Among 14 crystals that contain aluminium, a crystal with a formation energy of −0.63 eV/atom (tolerance 0.10 eV/atom) was sought. Each candidate was calculated in turn with PBEsol in the unnamed code. Earlier calculations had given the following values of mean nearest-neighbour distance for the candidates.

```
candidate       structure  mean nearest-neighbour distance (Å)
AlIn4N5               R3m                               2.0718
AlAuS2               P3m1                               2.3595
Ba2Al3FeO8             P3                               1.9104
Al2Ga4Sb3N3            Pm                               2.1822
AlGaO3                 Cc                               1.7453
Zn3Al3SbAs2Se3         Cm                               2.4489
AlMo2B2              Cmmm                               2.1233
AlAgTe2              P3m1                               2.7278
Sc2AlN3            P4/mmm                               2.1206
LaLuAl2O6           I-42m                               1.9867
Al6Ag                 R-3                               2.8234
TiTa3Al2C2           P3m1                               2.3162
Al3Cu              I4/mmm                               2.7495
Al3Ni2Ag           P4/mmm                               2.5233
```

Earlier results for crystals that contain aluminium showed that those with a larger mean nearest-neighbour distance mostly had a higher formation energy. This trend was used to choose the next candidate.

The search started with Ba2Al3FeO8, which gave −2.73 eV/atom. With the result too low, the search moved to a larger mean nearest-neighbour distance: Al3Ni2Ag (2.5233 Å), which gave −0.48 eV/atom. By linear estimate, the target corresponded to a mean nearest-neighbour distance of about 2.4824 Å. Zn3Al3SbAs2Se3 was the closest remaining match at 2.4489 Å and gave −0.49 eV/atom. To bring the value down, a smaller mean nearest-neighbour distance was needed. AlAuS2, at 2.3595 Å, was calculated and returned −0.60 eV/atom. This crystal fulfilled the target, −0.63 eV/atom, and the search ended after four runs.